Finding the strain along [111] under uniaxial stress that sets the mean nearest-neighbour distance of CsKPtF6 (F-43m)

This search determines the strain along [111] under uniaxial stress that brings the mean nearest-neighbour distance of CsKPtF6 (F-43m) to 2.183 Å (tolerance 0.001 Å). Each run is a PBEsol calculation in VASP 6.6.1. Runs are available only at 0, +1, +2 and +3 %.

We begin at 0 % and obtain 2.204 Å. A run at one limit of the range gave a value that is too high. The search can only move inward from there. Next comes +2 %, with a result of 2.189 Å. From the last two runs, a straight line places the target at roughly +2.8 %, so the nearest available setting, +3 %, is run next and gives 2.183 Å. This meets the target of 2.183 Å within the allowed deviation. No further runs are needed.

All runs are collected in the following table, in the order of calculation.

| strain (%) | mean nearest-neighbour distance (Å) |
|---|---|
| 0 | 2.204 |
| 2 | 2.189 |
| 3 | 2.183 |